The question is at which thickness of a film with (110) faces the mean nearest-neighbour distance of GaAs (zinc blende) reaches 2.419 Å, within 0.002 Å. I answered it with AM05 calculations in SIESTA 5.4.2. Only the following settings are available for the runs: 4, 10, 16 and 22 Å.

The first run, at 22 Å, gives 2.464 Å.
Too high on the first try, and that try was already at one end of the range. So the remaining candidates all lie on one side, and the next run uses 16 Å, giving 2.462 Å.
That step went the right way but not far enough, so the next run is further on, at 10 Å. It gives 2.459 Å.
The last step helped but fell short, so the next run goes further, to 4 Å. The result is 2.418 Å.
That meets the target within the tolerance, and the search ends here.